The mean nearest-neighbour distance across crystals of four elements: a search for one value

Our goal is a mean nearest-neighbour distance of 2.70 Å, within 0.03 Å, among 11 crystals of four elements. We compute the mean nearest-neighbour distance of one candidate after another with PBE in SIESTA 5.4.2.

The table lists the mean atomic mass of each candidate, which we already know.

```
candidate	mean atomic mass (u)
Rb2Cd8As5P (Pm)	92.24
Al3CuAg3Pt (P4mm)	82.90
Al3CuPtRh3 (P4mm)	81.04
Ba2LaNbO6 (P4/mmm)	60.25
ZrTiSn2O6 (P4mm)	47.25
TaW3CN3 (P3m1)	98.31
KFeNiAs2 (I-4m2)	60.70
In6IrSi2O8 (Fm-3m)	62.66
SrAl2SnO6 (P4/mmm)	35.63
Y2AsPO8 (I-4m2)	34.31
AlGaSbAs (P3m1)	73.35
```

For crystals of four elements, earlier results link a higher mean atomic mass to a larger mean nearest-neighbour distance in most cases. We let this steer the search.

Our first choice, Ba2LaNbO6, yields 2.29 Å. That is too low, so we turn to a crystal with a higher mean atomic mass: Al3CuAg3Pt, with 82.90 u. It gives 2.69 Å. That value matches the target, 2.70 Å, and the search ends after two runs.